The target was a density of 4.517 g/cm³ for TaVO5 (I4mm), with a tolerance of 0.030 g/cm³, and the setting to find was the pressure. All runs used PBEsol in ABINIT. Runs were possible at 0, 4, 8 and 16 GPa and at no other settings.

The starting point was 8 GPa, and the run there gave 4.633 g/cm³. The result so far was too high, and pressure raises the density. That pointed to 4 GPa as the next setting, which gave 4.515 g/cm³. With that run inside the tolerance, the search was complete after two runs. Between the runs, an interpolation put the exact value of 4.517 g/cm³ at around 4.07 GPa.